A search over biaxial strain in the (001) plane for a chosen strain normal to the plane of TiNiSi2 (P4/mmm)

For TiNiSi2 (P4/mmm), the question was at which biaxial strain in the (001) plane its strain normal to the plane would equal 1.6 %, to within 0.2 %. Runs with PBEsol in VASP 6.6.1 were made to answer it. Runs were possible at -2, -1, +1 and +2 % and at no intermediate or further settings.

At +2 %, the first run gave −1.7 %.

The result up to this point had been too low. As a crystal that is stretched in a plane usually gets thinner across it, +1 % lay on the side that should correct this, and it gave −0.8 %.

Drawing a straight line through the last two results placed the target near −1.7 %. The closest setting available was −2 %, and it gave 1.7 %.

This was within the tolerance, and the search ended there.

The table below collects every run from this section, in the order in which they were performed.

```
strain (%)	normal strain (%)
2	-1.7
1	-0.8
-2	1.7
```